The question is at which biaxial strain in the (001) plane the in-plane stress of IrGe (Pnma) reaches -1.32 GPa, within 0.30 GPa. We answer it with TPSS calculations in VASP. Runs exist for -1, -0.5, +0.5 and +1 %. Those are the only settings we can pick from.

Starting at +1 %, the result is 2.50 GPa. The current value is too high. It is known that more stretching needs more tensile stress. Following that, the next setting is -0.5 %, with a result of -1.27 GPa. This result is within the tolerance, which ends the search.